The task is to find, among 8 films that contain aluminium, one with an electron affinity of 3.62 eV, within 0.03 eV. Candidates are calculated one by one with PBEsol in GPAW with local orbitals. These calculations start from structures already relaxed with PBE.

For each candidate, the band gap is known from earlier calculations. The table shows these values.

| candidate | crystal structure | film | band gap (eV) |
|---|---|---|---|
| AlGa2As2P(11-20) | P3m1 | 4.0 Å | 1.9 |
| GaAlN2(11-20) | – | 8 Å, Ga at the surface | 2.0 |
| AlGaInAs3(010) | Imm2 | 4.2 Å | 1.4 |
| Al2AsP(010) | Cm | 17.9 Å | 1.0 |
| Al5Ga3B2N10(11-20) | – | 8 Å, B at the surface | 2.1 |
| Al5Ga3In2N10(11-20) | – | 8 Å, In at the surface | 1.3 |
| Al2SbAs(11-20) | P3m1 | 4.2 Å | 1.7 |
| Sc2Al5Ga3N10(11-20) | – | 8 Å, Sc at the surface | 2.3 |

We rely on a trend seen in films that contain aluminium. There, the electron affinity is mostly smaller when the band gap is larger. The trend applies only to films that contain aluminium.

The first candidate is Al5Ga3B2N10(11-20). Its electron affinity comes out at 3.27 eV. Below target. We move to a smaller band gap and calculate AlGa2As2P(11-20), at 1.9 eV. This gives 3.58 eV. The result is below the target, so we pick a crystal with a smaller band gap. This is Al2SbAs(11-20), with 1.7 eV. It yields 3.61 eV. This crystal meets the target. No further candidates are needed.